A density of states near the Fermi level of 0.507 states/eV per atom, within 0.010 states/eV per atom, is the target of this search among 12 crystals that contain niobium. For each candidate, the density of states near the Fermi level is obtained from a separate LDA calculation in Quantum ESPRESSO 7.5. Earlier calculations provide the volume per atom for each candidate. These values are collected below.

```
candidate     structure  volume per atom (Å³)
BaSrNb2O6         Fm-3m                12.986
TaNbWMo3           Cmm2                15.718
Ta4NbC5            R-3m                10.767
TaNbSi2          P4/mmm                16.232
TaNbC              P3m1                13.464
TaNb3C2N2            Cm                12.334
Nb2S5            I4/mmm                33.097
NbAu3            P4/mmm                16.571
NbCoSb     half-Heusler                16.751
NbMoN2            P-3m1                10.002
Ti4NbN5            R-3m                 9.343
NbNiRuSi2         I-4m2                13.370
```

The choice of candidates is guided by earlier results for crystals that contain niobium, in which a larger volume per atom mostly goes with a higher density of states near the Fermi level. For Ta4NbC5, the first candidate, the calculated density of states near the Fermi level is 0.339 states/eV per atom. A larger volume per atom is sought in the next candidate because the last result lies below the target. This leads to TaNbC, with 13.464 Å³, which gives 0.327 states/eV per atom. The result for TaNbC moved away from the target, contrary to the rule of thumb, which shows that the volume per atom is not the only factor. The search is continued. A larger volume per atom is sought in the next candidate because the last result lies below the target. This leads to NbCoSb, with 16.751 Å³, which gives 1.487 states/eV per atom. This result is above the target, so a crystal with a smaller volume per atom is taken next: TaNbWMo3, whose volume per atom is 15.718 Å³. It gives 0.508 states/eV per atom. This is within the tolerance around the target of 0.507 states/eV per atom, so this crystal is the one sought. The search is ended after four runs.